### Search over pressure for the minimum direct gap of Sn3PbO4 (Cm)

This search looks for the pressure that gives Sn3PbO4 (Cm) a minimum direct gap of 2.543 eV, with a tolerance of 0.010 eV. All runs use GLLB-SC in GPAW. Before these calculations, all structures had been relaxed with rev-vdW-DF2. Runs are available only at 0, 0.5, 1 and 2 GPa.

A first calculation at 0 GPa yields 2.667 eV. With the extreme setting, the first result was too high. The search therefore continued on the one remaining side with 0.5 GPa, which gave 2.600 eV. By a straight line through the two latest values, the target lies at about 0.93 GPa. At 1 GPa, the nearest setting, the result is 2.538 eV. This meets the target of 2.543 eV within the tolerance, and the search stops after three runs.